The search described below seeks the biaxial strain in the (0001) plane at which GaGe2SbTe5 (P3m1) has a volume per atom of 28.7 Å³, within 0.1 Å³, with every run done with rev-vdW-DF2 in VASP 6.6.1. Runs are available at -1.5, 0, +1.5 and +3 % and at no other settings, which means the setting in question can only be one of these.

The search begins at -1.5 %, where the result is 28.0 Å³. It is known that stretching a crystal usually gives it more volume. With the current value too low, this pointed the search toward 0 %, and the run there gave 28.4 Å³. A linear estimate from the last two results places the target near +1.1 %. The closest setting available is +1.5 %, where the value is 28.7 Å³. This satisfies the tolerance, and the search is complete.